Using PBEsol in FLEUR, calculate the band gap of 13 crystals of space group I-4 one by one until one comes to 4.6 eV within 0.1 eV. The crystal structures used here come from relaxations done with r2SCAN. Before starting, the mean atomic mass of each crystal is available, as follows.

```
candidate   mean atomic mass (u)
Ba2SiGeN4                  53.93
In2CuAgSe4                 89.62
BeCdGe2As4                 70.80
In4SeC2S                   74.29
InTlTeS4                   82.15
Zn2GePbP4                  66.81
InTlAg2S4                  82.90
Ca2SiGeN4                  29.61
SiSnPb2Sb4                131.03
Ga2CdSe4                   81.11
Al2CdTe4                   96.68
BAsO4                      24.95
ScAlCuAgS4                 46.45
```

Guide for the search: among crystals of space group I-4, the mean atomic mass and the band gap have mostly moved in opposite directions in earlier results, a higher mean atomic mass going with a smaller band gap. Started with InTlAg2S4. Its band gap comes out at 0.0 eV. Result below target. Next candidate BAsO4, whose mean atomic mass of 24.95 u is lower. It gives 4.7 eV. This is the crystal sought (target 4.6 eV). Search stopped after two runs.